This search looks for the share of Te replaced by S that brings the density of MoTe2 (P6_3/mmc) to 6.17 g/cm³ within 0.10 g/cm³. All runs use r2SCAN+rVV10 in the unnamed code. The available settings are 0, 37.5, 62.5, 87.5 and 100 %, and runs at settings in between are not possible.

The first run, at 0 %, gives 7.57 g/cm³. Starting from an end setting gave a result that is too high. The search therefore proceeds in the one direction left open, to 37.5 %, where the result is 6.75 g/cm³. Following a linear estimate from the last two results, the target lies near 64 %, so the next run is at 62.5 %. It gives 6.11 g/cm³. The search is complete after three runs, since the value meets the tolerance.